At which strain along [0001] under uniaxial stress does the mean nearest-neighbour distance of CoCuAg2 (R3m) reach 2.58 Å, within 0.01 Å? Calculations with EAM in LAMMPS 22 Jul 2025 answer this. The choice of setting is limited to -3, -2, -1 and 0 %.

We begin at -1 % and get 2.61 Å.

At this point the value is too high. The next setting follows from a known fact: stretching a crystal usually moves its atoms apart. So we take -3 %. This gives 2.58 Å.

This is within the tolerance of the target value. We stop here after two runs.